The task: find the pressure that gives Ga2In3AsP4 (R3m) a volume per atom of 24.0 Å³, within 0.1 Å³. We use PBE+D3 in SIESTA 5.4.2. Only the settings 0, 2, 4 and 8 GPa are available for a run, and the search stays within them.

The first run, at 0 GPa, gives 24.7 Å³. At this point the value is too high. The next run uses 2 GPa, because pressure lowers the volume per atom, and it gives 24.0 Å³. That is close enough to the target of 24.0 Å³, and the search ends here.